This search finds the pressure for which PdPb2 (I4/mcm) reaches a density of 12.89 g/cm³, with a tolerance of 0.02 g/cm³. Runs use PBEsol in VASP 6.6.1. Calculations can be set up at 0, 0.5, 1 and 2 GPa and at no other settings.

A first calculation at 1 GPa yields 12.73 g/cm³. The current value is too low, and pressure raises the density. The search therefore moves to 2 GPa. The result there is 12.88 g/cm³. With this result inside the tolerance, the search ends. It took two runs.